For AlGaB2N4 (Amm2), the transverse strain depends on the strain along [001] under uniaxial stress. Using PBEsol in VASP, we search for the strain along [001] under uniaxial stress that gives 0.3 %, within 0.1 %. Consider only -2, -1, +1 and +2 %, since runs at any other setting are not possible here.

The run at +2 % returns -0.6 %. The value so far is too low. Since a crystal that is stretched in one direction usually shrinks across it, the next setting is +1 %. It gives -0.3 %. A straight line through the last two runs reaches the target at about -1.0 %. The nearest available setting is -1 %, which gives 0.3 %. The value is accepted. In total, three runs were made.

For reference, every run is collected in the following table, in order of execution.

<table>
<tr><th>strain (%)</th><th>transverse strain (%)</th></tr>
<tr><td>2</td><td>-0.6</td></tr>
<tr><td>1</td><td>-0.3</td></tr>
<tr><td>-1</td><td>0.3</td></tr>
</table>